## A search through crystals of space group P6_3/mmc for a specific maximum zone-centre phonon frequency without LO shift

Out of 13 crystals of space group P6_3/mmc, the goal is one with a maximum zone-centre phonon frequency without LO shift of 291.62 cm⁻¹, within 30.00 cm⁻¹. Candidates are calculated one after another with r2SCAN in GPAW.

The volume per atom of every candidate is available from previous calculations, listed below.

| candidate | volume per atom (Å³) |
|---|---|
| Li3P | 14.8 |
| Ti3Al | 16.5 |
| SrIn2As2 | 28.4 |
| C | 5.7 |
| Al | 16.0 |
| NaNbS2 | 17.9 |
| BaHCl | 23.5 |
| KLiTe2 | 35.2 |
| SrIn2P2 | 26.3 |
| TaGe | 21.8 |
| CaCuSb | 23.4 |
| LiTaTe2 | 22.8 |
| NaAuTe | 26.7 |

Looking at earlier results for crystals of space group P6_3/mmc, the ones with a larger volume per atom mostly show a lower maximum zone-centre phonon frequency without LO shift, so the volume per atom serves as a guide in the choice.

First up is SrIn2As2, with a maximum zone-centre phonon frequency without LO shift of 210.00 cm⁻¹.

That is too low, so the next candidate should have a smaller volume per atom: NaAuTe, with 26.7 Å³. It gives 128.93 cm⁻¹.

So NaAuTe didn't follow the trend. Its result is further off, and the volume per atom is evidently not all that counts. To bring the value up, the next candidate needs a smaller volume per atom. That is CaCuSb, with 23.4 Å³, which gives 223.58 cm⁻¹.

The linear estimate through the last two runs is a volume per atom near 21.0 Å³. The best match left is TaGe, with 21.8 Å³, giving 297.59 cm⁻¹.

So this crystal is the one, found after four runs.